### Matching a set ionisation energy within a group of single layers

An ionisation energy of 5.381 eV, within 0.080 eV, is sought among 11 single layers. Candidates are calculated one after another with PBE+D3 in Quantum ESPRESSO. The calculations used structures relaxed beforehand with PBE+D3(BJ).

The band gap of every candidate is known from earlier calculations. It is listed in the following table.

| candidate | band gap (eV) |
|---|---|
| InS | 1.863 |
| LaIO | 3.464 |
| CaHBr | 4.242 |
| Bi2Te2Se | 0.920 |
| Bi2Se3 | 0.952 |
| GaSe | 2.040 |
| Sb2TeSe2 | 0.854 |
| SbBr3 | 2.479 |
| InSe | 1.618 |
| LiBiCl4 | 2.917 |
| MgZnCl4 | 4.579 |

For single layers, earlier results link a larger band gap with a higher ionisation energy in most cases. The choice of the next candidate followed this rule.

1. First, InSe is tried. It gives an ionisation energy of 5.995 eV.
2. This exceeds the target. Sb2TeSe2 is chosen next, since its band gap of 0.854 eV is smaller. The result is 5.415 eV.

This is the crystal that was looked for. No further crystals were checked.